Aim: find the pressure at which AlH3 (R-3c) has an effective hole mass of 0.573 mₑ, within 0.010 mₑ, using LDA in GPAW. The only available settings are 0, 5, 10, 15 and 20 GPa.

First run at 0 GPa: 1.346 mₑ. Because the first run already sits at the end of the available range and its result is too high, the search continues on the one remaining side with 5 GPa, which yields 0.816 mₑ. Right direction, not far enough. Next is 10 GPa, which gives 0.672 mₑ. Drawing a straight line through the last two results puts the target near 13.4 GPa. The closest available setting is 15 GPa, which gives 0.601 mₑ. The step helped but was too small, so 20 GPa is tried next and gives 0.570 mₑ. The target, 0.573 mₑ, is reached within tolerance, so the search ends here after five runs.